I sought the biaxial strain in the (001) plane at which the density of Si5GeN8 (Pm) reaches 3.38 g/cm³ within 0.01 g/cm³, using GFN1-xTB calculations in tblite. Calculations can be carried out only at the following settings: -3.6, -2.4, -1.2 and 0 %.

I began at 0 % and obtained 3.33 g/cm³.

It is known that stretching a crystal usually lowers its density. As my value so far was too low, I moved to -1.2 %, where the calculation gave 3.38 g/cm³. This is close enough to 3.38 g/cm³ to fall within the tolerance, so no further runs were needed.